**Tuning the mean nearest-neighbour distance of Mg2Pt (I4/mcm) by thickness of a film with (101) faces**

Goal: find the thickness of a film with (101) faces that brings the mean nearest-neighbour distance of Mg2Pt (I4/mcm) to 2.6140 Å within 0.0030 Å, using PBEsol calculations in the unnamed plane-wave code. For this check, calculations are possible at 6.3, 10.5, 14.7 and 18.9 Å only, and I cannot add intermediate settings.

Starting point: 10.5 Å, with a result of 2.6396 Å.

The value is above the target. With only one point I cannot tell which way to move, so I ran a second calculation at 18.9 Å, which gives 2.6695 Å.

Wrong direction. The next run is at 6.3 Å, on the other side, with 2.6160 Å.

That meets the target within tolerance. I ended the search after three runs.